PBEsol calculations in the unnamed code are run on 14 crystals that contain yttrium, one at a time, until one shows a band gap of 1.635 eV within 0.100 eV.

From earlier calculations, the candidates have the following volumes per atom:

| candidate | structure | volume per atom (Å³) |
|---|---|---|
| LaYV2O8 | I-4 | 12.40 |
| YNbO4 | P4/nbm | 11.93 |
| Y2Sc4O9 | R3 | 11.73 |
| YScO3 | Pnma | 12.05 |
| Y2HfB6 | R-3m | 11.07 |
| LuYV2O8 | I-4 | 11.40 |
| YRh2Si2 | I4/mmm | 15.97 |
| YGaO3 | C2/m | 13.39 |
| Y3InO | Pm-3m | 21.03 |
| Y2O3 | P-4m2 | 15.32 |
| Y3Mg3Ag2Au | Amm2 | 22.31 |
| Li2CeYSe4 | C2/m | 23.00 |
| YS | rock salt | 20.35 |
| YScO3 | Pmn2_1 | 11.43 |

Earlier results for crystals that contain yttrium show that those with a larger volume per atom mostly have a smaller band gap. This guides the choice.

The first candidate is LaYV2O8, with a band gap of 2.813 eV. The last result is above the target, so Y2O3 follows, whose volume per atom of 15.32 Å³ is larger. It yields 1.623 eV. With this result, the crystal fits the target of 1.635 eV, and no further candidates are needed. The search took two runs.